Screening of films with (11-20) faces for a target surface energy

Which of 14 films with (11-20) faces has a surface energy of 1.243 J/m², within 0.060 J/m²? Candidates are calculated one after another with EAM, run in LAMMPS 22 Jul 2025. Values of mean nearest-neighbour distance from earlier calculations are given for each candidate in the table below.

| candidate | crystal structure | film | mean nearest-neighbour distance (Å) |
|---|---|---|---|
| AlCoNi(11-20) | P3m1 | 6.5 Å | 2.4454 |
| AlCu(11-20) | WC type | 11.0 Å | 2.5540 |
| Ni2Cu5(11-20) | R-3m | 3.8 Å | 2.4942 |
| TaCo2Cu(11-20) | P3m1 | 8.0 Å | 2.4508 |
| TiAl(11-20) | WC type | 8.5 Å | 2.7701 |
| CoNiCu(11-20) | P3m1 | 6.2 Å | 2.4713 |
| AlCuAg(11-20) | P3m1 | 7.0 Å | 2.6217 |
| Zr(11-20) | hcp | 4.8 Å | 3.0240 |
| Ag(11-20) | P6_3/mmc | 8.6 Å | 2.8111 |
| CoNiPt(11-20) | P3m1 | 6.5 Å | 2.4965 |
| FeCo2Ni4(11-20) | R-3m | 6.1 Å | 2.4662 |
| NiCu(11-20) | R-3m | 7.5 Å | 2.4868 |
| CoCuAg(11-20) | P3m1 | 5.3 Å | 2.4979 |
| Cu3AgPt(11-20) | R3m | 8.2 Å | 2.5377 |

Previous results for films with (11-20) faces indicate that a larger mean nearest-neighbour distance mostly comes with a lower surface energy. Candidates were chosen with this in mind.

The first candidate is CoCuAg(11-20), with a surface energy of 1.421 J/m². The value lies above the target. A larger mean nearest-neighbour distance is therefore sought, and AlCu(11-20), at 2.5540 Å, gives 1.423 J/m². The result for AlCu(11-20) moved away from the target, against the rule of thumb. So the mean nearest-neighbour distance is not all that counts. The search continues. Since the last value exceeds the target, a candidate with a larger mean nearest-neighbour distance is chosen. TiAl(11-20) (2.7701 Å) gives 1.256 J/m². With this, a crystal matching the target of 1.243 J/m² is identified. The search ends here.